Searching crystals that contain tin for a wanted Debye temperature

This search asks which of 8 crystals that contain tin reaches a Debye temperature of 214 K, within 10 K. We use SevenNet-l3i5 in SevenNet 0.13.0 and calculate one candidate at a time.

For each candidate, the mean nearest-neighbour distance is known from previous calculations. These values are collected here.

```
candidate         structure  mean nearest-neighbour distance (Å)
SiGeSnN4         I2_12_12_1                                1.817
Si5Sn                Cmc2_1                                2.403
KSnF3      cubic perovskite                                2.549
Si4SnC5                 I-4                                1.926
Si3Sn7                  R3m                                2.670
ZnSnO3                 C2/m                                2.006
Cu2SnS3                  Cm                                2.324
HfZn4SnO8              P2/m                                1.984
```

For crystals that contain tin, earlier results show that the mean nearest-neighbour distance and the Debye temperature mostly move in opposite directions, so that a larger mean nearest-neighbour distance goes with a lower Debye temperature. We used this trend to pick the next candidate.

First we calculate Si4SnC5, which gives 790 K.

This is too high, so we next take a crystal with a larger mean nearest-neighbour distance: Si3Sn7, whose mean nearest-neighbour distance is 2.670 Å. It gives 194 K.

A linear estimate from the last two results points to a mean nearest-neighbour distance of roughly 2.645 Å. Among the crystals not yet calculated, KSnF3 is nearest at 2.549 Å, and we obtain 254 K.

In all, three runs were made. Read together with the rule behind the search, their results put the mean nearest-neighbour distance of the wanted crystal between 2.549 Å and 2.670 Å. No remaining candidate has a mean nearest-neighbour distance in that range, so the search ends without a result. The closest was Si3Sn7, at 194 K.